## Finding the pressure at which GaCuSeS (Cc) reaches a target mean nearest-neighbour distance

Calculations with PBEsol in VASP are used to find the pressure that brings the mean nearest-neighbour distance of GaCuSeS (Cc) to 2.273 Å, within 0.003 Å. Calculations can be done at 0, 2, 4 and 8 GPa and at no other setting.

At 2 GPa, the first run gives 2.284 Å. It is known that pressure usually brings the atoms closer together. With the current value too high, the search continues at 8 GPa, which yields 2.237 Å.

A straight line through the two latest results crosses the target near 3.4 GPa. The closest available setting is 4 GPa, and it yields 2.267 Å. Both 2 GPa and 4 GPa miss 2.273 Å, although the target lies between their results and no setting exists between them. The best available choice is 4 GPa, which gives 2.267 Å. A linear estimate puts the crossing near 3.3 GPa.